For MoSe2 (single layer), the biaxial strain in its plane is varied until the calculated band gap equals 2.030 eV within 0.020 eV. All runs use GLLB-SC in GPAW. All crystal structures had been relaxed with PBEsol before the present calculations were made. Only the following settings can be evaluated: 0, +1, +2 and +3 %.

The first run, at 0 %, gives 2.175 eV.

The opening run was placed at the end of the range and returned a value above the target. This leaves candidate settings on one side only. The run at +1 % follows and yields 2.030 eV.

This meets the tolerance, and the search is complete after two runs.